Question: at which thickness of a film with (10-10) faces does the mean nearest-neighbour distance of TiCrSb2 (P-3m1) reach 2.7297 Å, within 0.0005 Å? Calculations with PET-OMat-S in UPET 0.3.1 are used to answer it. Only the following settings can be checked: 3.5, 7, 10.5 and 14 Å.

Starting at 7 Å yields 2.7242 Å.

The result falls short of the target, and a single run cannot tell which way to move. At 14 Å, the second run gives 2.7337 Å.

Since the results at 7 Å and 14 Å bracket the target, the next run is at 10.5 Å, which lies between them. Result: 2.7294 Å.

With 2.7294 Å at 10.5 Å, the target is reached in three runs.